# Selection from crystals that contain titanium by elastic constant C11

Calculations with HSE06 in the unnamed plane-wave code were performed for one candidate at a time, to identify which of 13 crystals that contain titanium has an elastic constant C11 of 159 GPa within 20 GPa. The candidates and their volumes per atom, as obtained in earlier calculations, are as follows.

```
candidate          volume per atom (Å³)
Ti3Cu2Mo (P4/mmm)                  14.9
Ti2N2O (I4/mmm)                    13.9
ZrTiAg (P4/nmm)                    19.2
TiAlCu2 (P4/mmm)                   13.8
TiAlPt2 (P4/mmm)                   14.6
SrTiNiAs2 (I-4m2)                  20.2
Ti3Co4Cu (R-3m)                    12.1
Ti2Co3Ir3 (R-3m)                   12.8
MgTiN2 (P3m1)                      10.8
Ti2TaSi2 (P4/mbm)                  15.1
Ti2VC3 (P-3m1)                      9.5
TiAlAg2 (P4/mmm)                   16.8
Ba2TiTaO6 (Fm-3m)                  13.1
```

Earlier results for crystals that contain titanium show that those with a larger volume per atom mostly have a lower elastic constant C11. This trend guided the choice of candidates.

The first candidate is SrTiNiAs2, with an elastic constant C11 of 128 GPa.

The result is too low. The next candidate, ZrTiAg, has a smaller volume per atom (19.2 Å³) and gives 149 GPa.

This crystal meets the criterion, and the search stops here.